**Search over share of O replaced by Cl for a target lattice parameter c in Al2Ga2SnO8 (C2/m)**

For Al2Ga2SnO8 (C2/m), the share of O replaced by Cl is adjusted until the lattice parameter c comes to 9.525 Å, within 0.003 Å. The lattice parameter c is calculated with r2SCAN in the unnamed code. Runs are available only at 0, 2.5, 4.17 and 6.25 %.

The first run, at 2.5 %, gives 9.482 Å.

The value is below the target. The direction is not yet known. A second run at 6.25 % gives 9.525 Å. No further runs are needed. The tolerance is met.